We want to find the share of La replaced by Y at which LaCuO2 (R-3m) has a lattice parameter a of 3.539 Å, within 0.020 Å. The runs are done with r2SCAN in the unnamed code. Keep in mind that calculations are available only at 0, 33.3, 66.7 and 100 %, so the answer has to be one of these settings.

At 0 %, the first calculation yields 3.853 Å. Result of the first run, at an extreme setting: too high. Settings on one side are therefore excluded, and 66.7 % is run next. It gives 3.635 Å.

From the last two runs, a linear estimate gives roughly 96 %. The closest available choice is 100 %, where we find 3.533 Å. That is within the tolerance, which ends the search after three runs.